The Young's modulus of crystals of four elements: picking a crystal that meets a target

Here is a search problem. Which of these 14 crystals of four elements has a Young's modulus of 105.1 GPa to within 7.0 GPa? We answer it with MACE 0.3.16 at the MACE-MPA-0 level, one candidate after another. The table below lists the volume per atom of each candidate, known from earlier calculations.

\begin{tabular}{lrr}
\hline
candidate & structure & volume per atom (Å³) \\
\hline
RbSn2Sb3O12 & R-3 & 17.4 \\
AlGaIn3P5 & Cm & 24.2 \\
Ba2TiSnO6 & Fm-3m & 13.8 \\
Zr4TeS3O4 & R3 & 16.3 \\
KScHf2O6 & C2/m & 16.2 \\
TiCo6AgC2 & P4/mmm & 10.7 \\
Y3Sc2AlN6 & Cm & 12.8 \\
MgGa4CdO8 & R3m & 11.3 \\
MgCu2SiS4 & P-3m1 & 19.7 \\
Cd4SiGeO8 & P2/m & 11.7 \\
YMn6Ge4Sn2 & P-6m2 & 16.0 \\
AlGa2Sb2As & Imm2 & 27.6 \\
Si2CSO & Cc & 15.9 \\
HfNbAlC & P-6m2 & 15.8 \\
\hline
\end{tabular}

Among crystals of four elements, a larger volume per atom has mostly gone with a lower Young's modulus in earlier results, which tells us where to look. First up is MgGa4CdO8, with a result of 149.9 GPa. Since the result exceeds the target, the next candidate has a larger volume per atom. This is Ba2TiSnO6 (13.8 Å³), which gives 229.0 GPa. The value for Ba2TiSnO6 went the wrong way. This shows that the volume per atom is only a rough guide. Since the result exceeds the target, the next candidate has a larger volume per atom. This is AlGaIn3P5 (24.2 Å³), which gives 92.3 GPa. Since the result is too low, RbSn2Sb3O12 comes next. Its volume per atom of 17.4 Å³ is smaller. The calculation gives 52.2 GPa. This time the rule of thumb failed: RbSn2Sb3O12 took us further from the target. The volume per atom alone does not decide the outcome. Since the result is too low, HfNbAlC comes next. Its volume per atom of 15.8 Å³ is smaller. The calculation gives 223.5 GPa. A linear estimate from the last two results suggests a volume per atom of roughly 16.9 Å³. We take Zr4TeS3O4, whose volume per atom of 16.3 Å³ is nearest, and get 108.6 GPa. The result is close enough, so the search can stop here with this crystal.